# Hg6Te3SeS2 (P31m) and the biaxial strain in the (10-10) plane needed for a target volume per atom

We look for the biaxial strain in the (10-10) plane that brings the volume per atom of Hg6Te3SeS2 (P31m) to 30.061 Å³, within 0.030 Å³, using PBEsol calculations in the unnamed code. Only the settings -2.25, -1.5, -0.75 and 0 % are available for calculation.

A first calculation at -0.75 % yields 30.229 Å³.
The value so far is too high. Since stretching a crystal usually gives it more volume, the next run moves to -2.25 %, which gives 29.856 Å³.
Drawing a straight line through the two latest points puts the target near -1.43 %. At -1.5 %, the nearest setting we can use, the value is 30.047 Å³.
This one is within the tolerance, and the search finishes.